Finding the biaxial strain in the (001) plane at which ZrHf2Ti2N5 (I4/mmm) reaches a target strain normal to the plane

Target: a strain normal to the plane of −0.281 % ± 0.060 % for ZrHf2Ti2N5 (I4/mmm). Runs with PBEsol in VASP 6.6.1 vary the biaxial strain in the (001) plane until the target is met. Runs are possible only at -1.5, -0.75, +0.75 and +1.5 %.

At +1.5 %, the first result is −0.622 %. The current result is too low. It is known that a crystal that is stretched in a plane usually gets thinner across it. This points to +0.75 %, which gives −0.315 %. This lies within the tolerance, so the search ends after two runs.